Which share of Ga replaced by In puts the lattice parameter b of AlGa3O6 (Cm) where we want it

We want the share of Ga replaced by In at which AlGa3O6 (Cm) has a lattice parameter b of 3.1350 Å, give or take 0.0100 Å. The runs below use MACE-MPA-0 in MACE. The settings available are 0, 33.3, 66.7 and 100 %. No other values can be run.

Starting at 66.7 %, the run gives 3.2279 Å.

Too high, but a single run doesn't show the trend. A second run at 33.3 % gives 3.1357 Å.

The result is within the tolerance around the target, which ends the search after two runs.